# Screening crystals that contain vanadium for a target Debye temperature

My aim is a crystal among 11 crystals that contain vanadium with a Debye temperature of 571.1 K, give or take 10.0 K. I run SevenNet-l3i5 calculations in SevenNet for one candidate after another.

Earlier calculations already provide the volume per atom of each candidate. I list these values here.

```
candidate             volume per atom (Å³)
VGaGe (Fdd2)                          14.7
V4Co2Ni2Si3Ge (Fmm2)                  13.7
VAl2Ge (P4/mmm)                       15.0
VMn3N (Pm-3m)                         10.2
ZrHfNb2VN5 (Imm2)                     11.0
VSn3Se2S6 (C2)                        24.3
Li2VSe2 (P-4m2)                       21.1
Hf2Ti2VN5 (Imm2)                      10.4
VWC (P3m1)                            11.9
Ta3VCN3 (P3m1)                        10.5
TiVPb2O6 (P4/mmm)                     12.4
```

To choose the next candidate, I relied on earlier results for crystals that contain vanadium: in these, a larger volume per atom mostly comes with a lower Debye temperature.

First I calculated Li2VSe2, and the Debye temperature is 230.2 K. Since the result is too low, I moved to VMn3N, whose volume per atom is smaller at 10.2 Å³. The result is 574.5 K. With this result, I have found the crystal I was looking for, after two runs.